How I found the strain along [001] under uniaxial stress for a chosen density in HfTi2VO8 (Pmmm)

I wanted to find the strain along [001] under uniaxial stress at which HfTi2VO8 (Pmmm) has a density of 5.66 g/cm³, give or take 0.01 g/cm³, and used MACE-MPA-0 in MACE 0.3.16 to get there. The only settings I can do runs at are -2, -1, 0, +1 and +2 %.

First I tried 0 %. That gives 5.62 g/cm³.

The result so far is too low, and stretching a crystal usually lowers its density. That points to -1 %, and the run there gave 5.66 g/cm³. This is close enough to 5.66 g/cm³, so no further runs were needed.